### Searching crystals that contain magnesium for a wanted band gap

Which of 11 crystals that contain magnesium has a band gap of 1.1 eV, within 0.2 eV? To find out, we run PBE calculations in Elk, one candidate per run. One thing to keep in mind is that the structures were relaxed beforehand with a different method, r2SCAN. Each candidate comes with a known mean atomic mass:

| candidate | structure | mean atomic mass (u) |
|---|---|---|
| Mg2TeS | P4/mmm | 52 |
| K2MgI4 | I4/mmm | 87 |
| Mg2Sn | antifluorite | 56 |
| MgAg | CsCl type | 66 |
| Mg2CdPb | F-43m | 92 |
| MgO | rock salt | 20 |
| K2MgCl4 | I4/mmm | 35 |
| Mg2Pb | antifluorite | 85 |
| MgSe | rock salt | 52 |
| MgS | rock salt | 28 |
| MgSc | CsCl type | 35 |

Going by earlier results for crystals that contain magnesium, those whose mean atomic mass is higher mostly have a band gap that is smaller. That steers the next pick.

1. Our first calculation is for Mg2Pb, which comes to 0.0 eV.
2. The result lies below the target. The next candidate therefore has a lower mean atomic mass, namely MgAg at 66 u, and gives 0.0 eV.
3. Below the target. Next is Mg2TeS, whose mean atomic mass is lower at 52 u, giving 1.0 eV.

That matches 1.1 eV, so the search ends here after three runs.